Using SevenNet-0 in SevenNet, candidates from 15 crystals that contain titanium are calculated one after another until one has a mean nearest-neighbour distance of 1.985 Å, within 0.030 Å. Each candidate's mean atomic mass is known beforehand, as listed below.

| candidate | structure | mean atomic mass (u) |
|---|---|---|
| Ti2SO | Imm2 | 35.9 |
| TiNbV2O8 | Cmmm | 30.9 |
| Zr2HfTiSi8 | Cm | 52.8 |
| TiSi4C5 | R3m | 22.0 |
| BaTi2PbO6 | Fm-3m | 53.6 |
| SrTi2PbO6 | P4/mmm | 48.7 |
| Ba2HfTiO6 | P4/mmm | 59.7 |
| ZrHf2TiO8 | P1 | 52.0 |
| TiNbAlMo | F-43m | 65.9 |
| TiSnO4 | P312 | 38.4 |
| ZrTi2Pb3O9 | P4/mmm | 63.5 |
| TiNbC | P3m1 | 50.9 |
| HfTiSi2O8 | Immm | 34.2 |
| TiNbCrN3 | P3m1 | 39.1 |
| Ti4CN2 | I4/mmm | 33.1 |

The choice is guided by earlier results for crystals that contain titanium: where the mean atomic mass is higher, the mean nearest-neighbour distance is mostly larger as well. First: Ba2HfTiO6, with a mean nearest-neighbour distance of 2.204 Å. Too high, so next is SrTi2PbO6, with its lower mean atomic mass (48.7 u). It comes out at 2.135 Å. Joining the last two results by a straight line points to a mean atomic mass of about 24.8 u. Among the rest, TiSi4C5, at 22.0 u, is closest. Its result is 1.905 Å. On a straight line through the last two points, the target lies near a mean atomic mass of 31.3 u. TiNbV2O8 (30.9 u) is nearest and yields 1.979 Å. With this result the search is complete: this crystal meets 1.985 Å.